**Finding the pressure that gives GeSn2C (P-4m2) a target lattice parameter c**

For GeSn2C (P-4m2), we search for the pressure that gives a lattice parameter c of 5.6313 Å within 0.0060 Å, using r2SCAN in the unnamed code. For this question, the data set offers runs at 0, 1.5, 3 and 6 GPa and nowhere else.

The first run, at 0 GPa, gives 5.6634 Å. The current value is too high, and pressure usually shortens the lattice parameters. The search therefore continues with 1.5 GPa, where it finds 5.6296 Å. The search stops at 1.5 GPa, where the value of 5.6296 Å meets the target of 5.6313 Å. An interpolation between the runs places the exact value of 5.6313 Å near 1.42 GPa.